## Step by step: matching a target formation energy among crystals that contain calcium

Which of these 13 crystals that contain calcium has a formation energy of -2.6404 eV/atom, to within 0.0900 eV/atom? To find out, we calculate the formation energy for one candidate at a time, using PBEsol in VASP. For each candidate, the mean nearest-neighbour distance is already known from earlier calculations. The table that follows lists them.

| candidate | mean nearest-neighbour distance (Å) |
|---|---|
| CaMgGe4O10 (P1) | 1.8294 |
| Ca2ZrPbO6 (Fm-3m) | 2.2238 |
| CaAuBi (half-Heusler) | 2.9662 |
| CaLiAlF6 (P-31m) | 1.9346 |
| CaScGeH (P-6m2) | 2.3665 |
| CaZn2O3 (I-4m2) | 2.0283 |
| CaHfTe3 (Pnma) | 2.8965 |
| Ca3AsPO8 (R3m) | 1.7756 |
| CaCu2GeTe4 (I-4) | 2.6332 |
| SrCaH4C2Cl2O6 (Cm) | 1.4211 |
| Ca2ScVO6 (P4/mmm) | 2.0420 |
| CaAlPbBiO6 (F-43m) | 2.0921 |
| BaCaMgTeO6 (F-43m) | 2.1172 |

When we choose among the candidates, a pattern from earlier results helps. In crystals that contain calcium, those with a larger mean nearest-neighbour distance mostly also have a higher formation energy. We start with CaZn2O3, whose formation energy comes out as -1.9053 eV/atom. The result is above the target. Moving to a smaller mean nearest-neighbour distance leads to Ca3AsPO8, whose mean nearest-neighbour distance is 1.7756 Å. The calculation gives -2.6450 eV/atom. This falls within the tolerance, so the search is complete after two runs, and this crystal is our answer.